**Finding a given band gap among crystals of space group Pmma**

The target is a band gap of 0.51 eV, within 0.10 eV. The candidates are 11 crystals of space group Pmma. They are calculated one after the other with r2SCAN+rVV10 in VASP.

We start from earlier calculations of the mean nearest-neighbour distance. The table gives it for every candidate.

| candidate | mean nearest-neighbour distance (Å) |
|---|---|
| GaBN2 | 1.543 |
| LaHfNO2 | 2.146 |
| ScBN2 | 1.610 |
| AlBN2 | 1.535 |
| WMoSe4 | 2.530 |
| Li2BiSbS4 | 2.674 |
| Se | 2.622 |
| SiGe | 2.383 |
| SnPbO2 | 2.234 |
| ReSnS4 | 2.308 |
| Te | 3.084 |

For crystals of space group Pmma, mean nearest-neighbour distance and band gap mostly move in opposite directions in earlier results. A larger mean nearest-neighbour distance thus points to a smaller band gap. This rule is limited to crystals of space group Pmma.

The search begins with ReSnS4. The result is 0.00 eV. Since the result is too low, the next choice is LaHfNO2, with a smaller mean nearest-neighbour distance of 2.146 Å. The calculation gives 1.67 eV. Drawing a straight line through the last two points gives a mean nearest-neighbour distance near 2.259 Å. SnPbO2, at 2.234 Å, is the nearest remaining choice. It yields 0.55 eV. This is within the tolerance. The search is complete.